The task is to find the pressure at which TlBiS2 (R-3m) has a band gap of 0.92 eV, within 0.02 eV, using mBJ calculations in VASP 6.6.1. The atoms sit where a prior relaxation with r2SCAN placed them. The search is confined to 0, 1, 2 and 4 GPa, as these are the only settings at which runs can be made.

A first calculation is made at 0 GPa. It returns 1.08 eV. With the first run at a limit of the range and its value too high, the remaining candidates all lie on one side. Trying 1 GPa next gives 0.99 eV. By a linear estimate from the last two runs, the target lies near 1.8 GPa. The run at 2 GPa, the nearest setting available, gives 0.92 eV. That meets the target within the tolerance, so no further runs are needed.

The table below lists every run described above, in the order in which it was made.

\begin{tabular}{lr}
\hline
pressure (GPa) & band gap (eV) \\
\hline
0 & 1.08 \\
1 & 0.99 \\
2 & 0.92 \\
\hline
\end{tabular}